Among 11 crystals that contain oxygen, we want one with a band gap of 1.182 eV, give or take 0.100 eV. The calculations use PBE in VASP and treat one candidate per run. Earlier calculations give the formation energy of each candidate, listed in the table below.

| candidate | formation energy (eV/atom) |
|---|---|
| KLaMgWO6 (F-43m) | -2.62 |
| NaInO (P4_222) | -0.76 |
| Ti2SnPb3O9 (P4/mmm) | -1.98 |
| MgZn3O4 (Pmn2_1) | -1.75 |
| LaY2Al3O9 (P-3m1) | -3.24 |
| HfIn2CdO6 (P-6m2) | -1.79 |
| Li4Se6CO (P31m) | -0.39 |
| TiTa2NbO8 (Imm2) | -2.72 |
| ZrSi4Sn3S2O14 (Pm) | -2.01 |
| SiP2O7 (P6_3/m) | -2.31 |
| CuSn5O6 (Cm) | -1.13 |

Earlier results for crystals that contain oxygen show that those with a higher formation energy mostly have a smaller band gap. This guides which candidate to try next. The first candidate is Li4Se6CO, and its band gap comes out as 0.000 eV. The result is below the target. We move to a crystal with a lower formation energy, CuSn5O6 at -1.13 eV/atom, and obtain 0.000 eV. Since the value is too low, we pick MgZn3O4, whose formation energy is lower at -1.75 eV/atom. The calculation gives 1.156 eV. This crystal therefore meets the target of 1.182 eV, and the search is complete after three runs.